### Matching a wanted band gap across crystals of space group R3

Among 15 crystals of space group R3, one with a band gap of 1.85 eV within 0.10 eV is sought. LDA calculations in GPAW, one candidate at a time. Prior structure relaxation: r2SCAN.

The candidates with their known mean atomic mass:

| candidate | mean atomic mass (u) |
|---|---|
| Li2SnTeO6 | 36 |
| InCuSn2O6 | 51 |
| ZnCdSn2O6 | 51 |
| CsZnAs3O6 | 47 |
| Zn2CdO3 | 49 |
| CuAuSn2 | 124 |
| Li2ZrTeO6 | 33 |
| Li2HfTeO6 | 42 |
| Si7Ge | 34 |
| Ru4Si3Ge | 70 |
| Co3IrSi3Ge | 66 |
| Li2WSnO6 | 41 |
| Nb3V3CoRh | 74 |
| Li2TiTeO6 | 29 |
| HfZn2SnO6 | 52 |

Earlier results for crystals of space group R3 show that a higher mean atomic mass mostly goes with a smaller band gap. This guides the choice of candidates.

Starting with CsZnAs3O6: band gap 2.81 eV. Above the target, so a higher mean atomic mass is tried next. Co3IrSi3Ge, at 66 u, gives 0.00 eV. By a straight line through the last two results, the target lies near a mean atomic mass of 53 u. HfZn2SnO6, at 52 u, comes nearest and gives 2.66 eV. The results and the search rule point to a mean atomic mass between 52 u and 66 u. No untried candidate falls inside that range, so the search stops here. The closest was HfZn2SnO6, at 2.66 eV.